I wanted to find the strain along [010] under uniaxial stress at which WMoSiN (Pmm2) has a density of 10.27 g/cm³ (tolerance 0.01 g/cm³), so I ran VASP with PBE at several settings. Any run I do has to be at one of 0, +1, +2 and +3 %, as no other settings are possible.

The first calculation was at 0 %. It came out at 10.32 g/cm³. The value so far was too high. Since stretching a crystal usually lowers its density, I knew which side to go to, and the next run at +2 % gave 10.22 g/cm³.

A linear estimate from the two latest runs gives about +1.0 %. The nearest available setting is +1 %, and there the result was 10.27 g/cm³. This meets the target of 10.27 g/cm³ within the tolerance, and I ended the search after three runs.